**Looking through crystals of space group C2/m for a set value of Young's modulus**

Aim: find among 11 crystals of space group C2/m one whose Young's modulus is 119.11 GPa, within 10.00 GPa. Candidates are run one by one with PET-OMAD-S in UPET.

Values of mean nearest-neighbour distance already calculated for the candidates:

<table>
<tr><th>candidate</th><th>mean nearest-neighbour distance (Å)</th></tr>
<tr><td>K3LaY2Te6</td><td>3.18</td></tr>
<tr><td>Zr4TeSeN4</td><td>2.30</td></tr>
<tr><td>MgGeC2N4</td><td>1.49</td></tr>
<tr><td>Sc7InN8</td><td>2.21</td></tr>
<tr><td>TaMo3N4</td><td>2.15</td></tr>
<tr><td>Pb6Te3Se2S</td><td>3.05</td></tr>
<tr><td>GaIn2Cu3O6</td><td>1.90</td></tr>
<tr><td>NbAs2</td><td>2.60</td></tr>
<tr><td>WSnTeSe3</td><td>2.60</td></tr>
<tr><td>TiSn3Se4S4</td><td>2.54</td></tr>
<tr><td>Sr2CaMgCu4P4</td><td>2.52</td></tr>
</table>

Previous results suggest that, for crystals of space group C2/m, the Young's modulus is mostly lower where the mean nearest-neighbour distance is larger. Candidates are picked with this in mind. The calculation for Sc7InN8, the first candidate, gives 348.92 GPa. That is too high, so a crystal with a larger mean nearest-neighbour distance is next: Pb6Te3Se2S, whose mean nearest-neighbour distance is 3.05 Å. It gives 56.01 GPa. The value falls short, so we pick WSnTeSe3, with a smaller mean nearest-neighbour distance of 2.60 Å. Result: 37.47 GPa. WSnTeSe3 does not follow the rule of thumb: its result is further from the target. Mean nearest-neighbour distance alone is not enough to guide the choice, and we go on. Since that is too low, Zr4TeSeN4 is run next for its smaller mean nearest-neighbour distance (2.30 Å). It gives 182.98 GPa. Linear estimate from the last two results: a mean nearest-neighbour distance of about 2.43 Å. The closest remaining candidate is Sr2CaMgCu4P4, at 2.52 Å, which gives 113.63 GPa. This crystal meets the target of 119.11 GPa, so no further candidates need checking.